Finding the strain along [0001] under uniaxial stress that gives Si7PbC8 (P3m1) a chosen band gap

We seek the strain along [0001] under uniaxial stress at which Si7PbC8 (P3m1) has a band gap of 1.479 eV, within 0.009 eV. The calculations use GFN1-xTB in tblite 0.8.0. All structures had been relaxed with PBE before this step. The available settings are -3, -2, -1 and 0 %. No others can be used.

A run at 0 % comes first. It returns 1.348 eV. An extreme setting was tried first. The value there is too low. Only one direction is left open. Setting −1 % is run next. It yields 1.418 eV. The linear estimate from the last two runs is about −1.9 %. We run the nearest setting, −2 %. The result is 1.474 eV. That lies within the tolerance. The search took three runs.

Each run described above appears once in the next table. The rows follow the order of the calculations.

| strain (%) | band gap (eV) |
|---|---|
| 0 | 1.348 |
| −1 | 1.418 |
| −2 | 1.474 |